Objective: identify which of 10 crystals of space group P4/mmm that contain platinum has a formation energy of −0.693 eV/atom, within 0.020 eV/atom. The formation energy is calculated for one candidate at a time with PW91 in SIESTA. Table: volume per atom of each candidate, taken from earlier calculations.

```
candidate  volume per atom (Å³)
TiCu9Pt2                   12.9
AlCu9Pt2                   12.7
ZnCdPt2                    16.1
Ta2PtW                     17.0
PtWMo2                     15.7
Cu2PtW                     14.2
NiCu9Pt2                   12.4
Cu9Pt2Rh                   12.8
CoCu9Pt2                   12.5
LaZnPt2                    19.7
```

Earlier results for crystals of space group P4/mmm that contain platinum show that those with a larger volume per atom mostly have a lower formation energy. This guides the choice of candidates. For PtWMo2, the first crystal calculated, the formation energy comes out as −0.068 eV/atom. Above target. Selecting a larger volume per atom: LaZnPt2, volume per atom 19.7 Å³, result −0.699 eV/atom. The search is complete: the crystal sought has been identified after two runs.